# Adjusting biaxial strain in the (110) plane to reach a chosen volume per atom in RbI (rock salt)

Target: a volume per atom of 52.54 Å³ for RbI (rock salt), within 0.05 Å³. To get there, the biaxial strain in the (110) plane is changed and each run is calculated in VASP with PBE. The available settings are -0.5, 0, +0.5 and +1 %, and no others can be run.

Run 1, at +1 %, yields 53.15 Å³. So far the value is too high. Known from physics: stretching a crystal usually gives it more volume. Next run uses +0.5 % and gives 52.84 Å³. Straight-line estimate: +0.02 %. The run at 0 %, nearest to it, yields 52.55 Å³. This meets the target of 52.54 Å³. Search ends.